At which biaxial strain in the (10-10) plane does the in-plane stress of ScInN2 (R-3m) come to −4.0 GPa, within 0.8 GPa? We answer this with PBEsol calculations in SIESTA. Only the following settings can be computed: -2, -1, +1 and +2 %.

At +2 %, the first run yields 7.3 GPa. The value so far is too high. We know that more stretching needs more tensile stress. The next setting is therefore +1 %. It gives 3.8 GPa. A linear estimate puts the target at about −1.2 %. The closest setting we can use is −1 %. This yields −4.1 GPa. This is within the tolerance. The search ends.